Find the pressure for which the effective electron mass of H4CSN2 (Pnma) equals 1.39 mₑ, within 0.02 mₑ. The calculations use vdW-DF and run in SIESTA. The atomic positions and cells had already been relaxed with HSE06+D3. A calculation is possible at 0, 2, 4, 6 and 8 GPa, but at no other setting.

The first run is at 8 GPa. It gives 1.19 mₑ.

Step 2. The value from the first run is too low. That run used an end setting, so all remaining settings lie on one side of it. We take 6 GPa next. The result is 1.24 mₑ.

A linear estimate from the last two runs gives about 0.0 GPa. The nearest available setting is 0 GPa. There we get 1.49 mₑ.

Fit a straight line to the last two points. The target falls at about 2.4 GPa. So the next run is at 2 GPa. It gives 1.40 mₑ.

That is within the tolerance, and no further run is needed.